Goal: a band gap of 4.856 eV (within 0.005 eV) for ZrHfSi2O8 (I-4m2), to be reached by adjusting the strain along [100] under uniaxial stress. All runs used PBEsol in Quantum ESPRESSO. Only the settings -2.4, -1.6, -0.8 and 0 % were available for runs.

Run 1 was made at -0.8 % and gave 4.813 eV. Too low. With only one point the direction was not known, so a second run followed at 0 %, giving 4.785 eV. A linear estimate placed the target at about -2.03 %. The run was made at -2.4 % instead, as the nearest possible setting, and gave 4.867 eV. Since the target fell between the runs at -2.4 % and -0.8 %, a run at -1.6 % was made next. Result: 4.840 eV. Between the neighbouring settings -2.4 % and -1.6 % the result crossed the target, 4.856 eV, but neither run landed within the tolerance. Best result: -2.4 %, giving 4.867 eV. A straight-line estimate placed the target near -2.07 %.

Runs, in the order made:

```
strain (%),band gap (eV)
-0.8,4.813
0,4.785
-2.4,4.867
-1.6,4.840
```